Among 15 crystals that contain sodium, we look for one with an effective electron mass of 0.490 mₑ, within 0.030 mₑ. Each candidate is calculated in turn with LDA in GPAW. The structures used here had first been relaxed with PBEsol.

The candidates and their minimum direct gaps, as found in earlier calculations, are these:

| candidate | minimum direct gap (eV) |
|---|---|
| Na2SnO3 (Cmcm) | 2.00 |
| NaBiO3 (R-3) | 1.35 |
| NaS (P-62m) | 1.61 |
| Na2SnSe3 (P-1) | 0.96 |
| Na2PtH4 (I4/mmm) | 1.96 |
| Na6CdBr8 (Fm-3m) | 3.15 |
| NaAg3S2 (Ibam) | 1.46 |
| NaMgBO3 (C2/c) | 3.64 |
| CsRbNaYCl6 (F-43m) | 4.91 |
| Na3NbO8 (I-42m) | 2.70 |
| NaLiAsPN4 (I-4) | 4.28 |
| Na6CdI8 (Fm-3m) | 2.43 |
| NaLiTa2O6 (Fm-3m) | 2.21 |
| NaAlCd2Te4 (I-42m) | 1.03 |
| Na2SnAs2S6 (P-3) | 1.40 |

Within crystals that contain sodium, earlier results link a larger minimum direct gap to a larger effective electron mass in most cases. This points the search to the next candidate.

The calculation for CsRbNaYCl6, the first candidate, gives 0.841 mₑ.

Too high. The next candidate should have a smaller minimum direct gap, so we take NaLiAsPN4 (4.28 eV). Its result is 0.543 mₑ.

Since the value exceeds the target, NaMgBO3 follows, with a smaller minimum direct gap of 3.64 eV. It yields 0.462 mₑ.

This result lies within the tolerance, which identifies the crystal being searched for.